# Matching a required maximum instantaneous d-shell moment within crystals of space group P3m1 that contain nitrogen

Which of 15 crystals of space group P3m1 that contain nitrogen has a maximum instantaneous d-shell moment of 1.592 μB, within 0.020 μB? The maximum instantaneous d-shell moment is calculated with PBEsol+DMFT in w2dynamics 1.1.5 on the bands of Quantum ESPRESSO 7.5, one candidate at a time. Structural relaxation was carried out in advance with r2SCAN. DMFT describes the paramagnet at 600 K. The table below lists the candidates together with their maximum lasting d-shell moment, as obtained in earlier calculations.

| candidate | max. lasting moment of a d shell (μB) |
|---|---|
| ZrNb2WN4 | 0.07 |
| CaTiN2 | 0.05 |
| ZrHfTiN3 | 0.11 |
| Ta2V2CN | 0.19 |
| YNbN2 | 0.07 |
| Nb2W2CN3 | 0.08 |
| TiMo3CN3 | 0.16 |
| TiCoN2 | 0.65 |
| Ti2Ta2CN | 0.15 |
| ZrHfVN3 | 1.76 |
| Nb2V2CN3 | 0.23 |
| Ta2Nb2CN | 0.09 |
| ZrHf2VN4 | 0.55 |
| ZrTaNb2N4 | 0.03 |
| Ta2Nb2CN3 | 0.12 |

Earlier results for crystals of space group P3m1 that contain nitrogen show that a larger maximum lasting d-shell moment mostly goes with a larger maximum instantaneous d-shell moment. This is used to guide the choice of candidates.

1. Starting with Ta2Nb2CN3, the result is 1.643 μB.
2. The value exceeds the target. Next, ZrTaNb2N4 is chosen for its smaller maximum lasting d-shell moment (0.03 μB), and 1.569 μB is obtained.
3. As the value lies below the target, Nb2W2CN3 is selected, having a larger maximum lasting d-shell moment of 0.08 μB. It gives 1.650 μB.
4. Since the result is too high, a smaller maximum lasting d-shell moment is required. The candidate CaTiN2 (0.05 μB) gives 1.323 μB.
5. Too low a value calls for a larger maximum lasting d-shell moment, and ZrNb2WN4, with 0.07 μB, is calculated next, yielding 1.576 μB.

This is the crystal that was sought, and the search ends after five runs.